# Search for a target band gap among crystals that contain sulfur

To find which of 9 crystals that contain sulfur reaches a band gap of 0.7 eV to within 0.1 eV, candidates were calculated in turn using r2SCAN as implemented in ABINIT 10.8.3.

For all candidates, the mean atomic mass is known beforehand, as shown below.

```
candidate,structure,mean atomic mass (u)
K2S,antifluorite,37
MgS,wurtzite,28
Li2S,antifluorite,15
Na2S,antifluorite,26
MgS,zinc blende,28
ZrSeS,P3m1,67
CaS,rock salt,36
PbS,R3m,120
HfS2,CdI2 type,81
```

For crystals that contain sulfur, earlier calculations indicate that the band gap is mostly smaller where the mean atomic mass is higher. The search made use of this.

For MgS (wurtzite), the first crystal calculated, the band gap is 4.1 eV. This is too high, so a crystal with a higher mean atomic mass is taken next: PbS, with a mean atomic mass of 120 u. It gives 0.7 eV. Its result meets the target of 0.7 eV within the tolerance, which identifies it as the crystal sought.